Search for a target elastic constant C12 among crystals of space group P-6m2 that contain selenium

I look among 8 crystals of space group P-6m2 that contain selenium for one with an elastic constant C12 of 16.18 GPa, to within 0.50 GPa. Each candidate is calculated in turn with PET-MAD-S 1.6+D3(BJ) in UPET 0.3.1. For each candidate the formation energy is already known from earlier calculations, as follows.

| candidate | formation energy (eV/atom) |
|---|---|
| MoTeSe | -0.5069 |
| InSe | -0.6696 |
| MgZnSe2 | -1.0224 |
| GaTlTeSe | -0.3563 |
| Al4Se3S | -0.8638 |
| GaInTeSe | -0.5573 |
| GaInSeS | -0.6964 |
| Al2SeS | -0.9256 |

Among crystals of space group P-6m2 that contain selenium, a higher formation energy has mostly gone with a lower elastic constant C12 in earlier results, so I let the formation energy guide my choice. Run 1 is Al2SeS, giving 32.78 GPa. That is above the target. I move to a higher formation energy and take InSe (-0.6696 eV/atom), which gives 24.10 GPa. Linear estimate: a formation energy of about -0.4360 eV/atom. Among the remaining crystals MoTeSe comes closest at -0.5069 eV/atom. It gives 16.36 GPa. This crystal meets the target of 16.18 GPa, and the search is over.